## Searching crystals of space group P6_3/mmc for the desired band gap

This section follows a search through 9 crystals of space group P6_3/mmc for a band gap of 4.51 eV, with a tolerance of 0.10 eV, where each candidate was calculated in turn with vdW-DF-C09 in SIESTA. Previous calculations supply the volume per atom for all candidates, listed in the table that follows.

\begin{tabular}{lr}
\hline
candidate & volume per atom (Å³) \\
\hline
Ge & 23.7 \\
C & 5.8 \\
Sn & 35.6 \\
LiInO2 & 13.9 \\
InS & 26.2 \\
LiAlO2 & 10.0 \\
TaTe2 & 26.6 \\
WSe2 & 20.3 \\
LiGaO2 & 11.1 \\
\hline
\end{tabular}

Since earlier results for crystals of space group P6_3/mmc mostly pair a larger volume per atom with a smaller band gap, candidates were chosen with this in mind.

The search begins with WSe2, which gives a band gap of 0.91 eV.

Being too low, the result leads to C, a candidate with a smaller volume per atom of 5.8 Å³. Its calculation gives 4.57 eV.

That matches 4.51 eV within the tolerance, so this crystal is the one being looked for.